### Matching a target bulk modulus among crystals that contain scandium

The task is to find, among 17 crystals that contain scandium, one with a bulk modulus of 207.7 GPa ± 6.0 GPa. Candidates are calculated one by one with MACE-MPA-0 in MACE. The table below gives the volume per atom of each candidate, taken from earlier calculations.

| candidate | volume per atom (Å³) |
|---|---|
| Sc2AlN3 (Immm) | 10.5 |
| LiMg2Sc3In2 (P-4m2) | 22.1 |
| YScN2 (P4/mmm) | 13.3 |
| Sc4AlInN6 (Cmmm) | 11.3 |
| ScHO (Fddd) | 11.2 |
| ScInN2 (P-3m1) | 12.3 |
| ScTiPt2 (Amm2) | 17.2 |
| Y6ScInN8 (P2/m) | 14.2 |
| Sc6InN7 (C2/m) | 11.7 |
| Sc2GaN3 (P-6m2) | 12.8 |
| NaScPBr (R3m) | 24.2 |
| Sc5AlN6 (P-3m1) | 11.0 |
| ScVMnCo (P4mm) | 13.6 |
| Y2Sc3N5 (Immm) | 12.9 |
| Sc2AlInN4 (I4/mmm) | 11.2 |
| LaSc2AlO6 (R32) | 12.7 |
| ScTaPd2Sn2 (R3m) | 20.8 |

Among crystals that contain scandium, those with a larger volume per atom mostly have a lower bulk modulus. Earlier results show this. The search uses it.

The search starts with LaSc2AlO6. The result is 135.8 GPa.

That is too low. The next candidate has a smaller volume per atom. It is Sc2AlN3, at 10.5 Å³, and it gives 218.9 GPa.

A straight line through the last two results puts the target at a volume per atom of about 10.8 Å³. Of the candidates left, Sc5AlN6 is closest, at 11.0 Å³. It gives 206.2 GPa.

This crystal matches the target. The search ends after three runs.